Adjusting pressure to obtain a given lattice parameter a for CuSbI2Cl2 (P3m1)

At which pressure does the lattice parameter a of CuSbI2Cl2 (P3m1) come to 4.0431 Å, within 0.0080 Å? I settle this with PBE+D3(BJ) calculations in Quantum ESPRESSO. My calculations are restricted to the settings 0, 1, 2 and 3 GPa, so I cannot evaluate any value in between.

At 1 GPa, the first calculation yields 4.0916 Å. The result so far is too high. Since pressure usually shortens the lattice parameters, I move to 3 GPa, which gives 3.9905 Å. A straight line through the last two runs reaches the target at about 2.0 GPa. The nearest available setting is 2 GPa, which gives 4.0417 Å. The result lies within the tolerance. I end the search after three runs.

All runs described so far are summarized below in the order in which I carried them out.

| pressure (GPa) | a (Å) |
|---|---|
| 1 | 4.0916 |
| 3 | 3.9905 |
| 2 | 4.0417 |